The question is at which biaxial strain in the (001) plane the mean nearest-neighbour distance of AlIn2SbP2 (I-4m2) comes to 2.528 Å, within 0.001 Å. It was answered by calculations with LDA using SIESTA 5.4.2. Calculations can be performed only at the following settings: -0.75, 0, +0.75 and +1.5 %.

The first run, at 0 %, gave 2.516 Å.

Because stretching a crystal usually moves its atoms apart, a value that is too low indicates on which side the next setting should lie. Accordingly, +1.5 % was tried, with a result of 2.528 Å. The value agrees with the target of 2.528 Å within the tolerance, and the search was therefore stopped after two runs.